## Screening of crystals that contain silicon for a specified transverse speed of sound

We sought to identify which of 10 crystals that contain silicon has a transverse speed of sound of 4.33 km/s, to within 0.20 km/s, by calculating the transverse speed of sound of one candidate at a time with vdW-DF-cx in SIESTA. The following table gives the known mean atomic mass of each candidate.

<table>
<tr><th>candidate</th><th>structure</th><th>mean atomic mass (u)</th></tr>
<tr><td>SiC</td><td>P6_3mc</td><td>20.05</td></tr>
<tr><td>CaSiF6</td><td>Fm-3m</td><td>22.77</td></tr>
<tr><td>In2CdSiAs4</td><td>I-42m</td><td>83.73</td></tr>
<tr><td>HfSiC2</td><td>P-4m2</td><td>57.65</td></tr>
<tr><td>SiC</td><td>wurtzite</td><td>20.05</td></tr>
<tr><td>HfPtSi</td><td>half-Heusler</td><td>133.89</td></tr>
<tr><td>BaAlSiH</td><td>P3m1</td><td>48.35</td></tr>
<tr><td>SiC</td><td>zinc blende</td><td>20.05</td></tr>
<tr><td>Si3Ge</td><td>P-4m2</td><td>39.22</td></tr>
<tr><td>SiSnC2</td><td>P-4m2</td><td>42.70</td></tr>
</table>

For crystals that contain silicon, previous calculations indicate that those with a higher mean atomic mass mostly have a lower transverse speed of sound, and the next candidate was chosen on this basis. The first candidate, In2CdSiAs4, gave a transverse speed of sound of 2.24 km/s. With the result below the target, the search moved to BaAlSiH, whose mean atomic mass is lower at 48.35 u, and obtained 3.25 km/s. To raise the value, a candidate with a lower mean atomic mass was selected. Si3Ge, with 39.22 u, gave 4.31 km/s. As the value lies within the tolerance, this is the crystal sought, found after three runs.